Which of 15 crystals that contain potassium has a density of 2.95 g/cm³, within a tolerance of 0.10 g/cm³? To answer this, the density of individual candidates is calculated in turn with PBE in VASP 6.6.1.

Each candidate is listed below together with its mean atomic mass, which is already known.

```
candidate           mean atomic mass (u)
K3TeH (P6mm)                          49
K2Ti (cubic Laves)                    42
KInW2O6 (Fm-3m)                       62
K3Te2 (R-3c)                          74
KZnF3 (R-3m)                          32
KBr (Pmma)                            60
KZrN (P4/mmm)                         48
KI3 (P6_3/mmc)                       105
K2Li2C (P6/mmm)                       21
KTi2 (fluorite)                       45
KMo (CsCl type)                       68
K3TbTe2 (R-3m)                        89
K5Au (P6/mmm)                         65
KC (P6/mmm)                           26
KCd2P2 (I4/mmm)                       65
```

As earlier results for crystals that contain potassium show, those with a higher mean atomic mass mostly have a higher density as well, and this relationship informs the order in which candidates are examined. As the first candidate, KC is calculated, yielding a density of 1.75 g/cm³. Since the result falls short of the target, the next candidate is chosen with a higher mean atomic mass. This is K2Ti, with a mean atomic mass of 42 u, and its calculation yields 1.77 g/cm³. To raise the result, a candidate with a higher mean atomic mass is selected, namely KBr (60 u). It yields 2.99 g/cm³. With this result, the crystal sought has been found, the target of 2.95 g/cm³ having been met after three runs.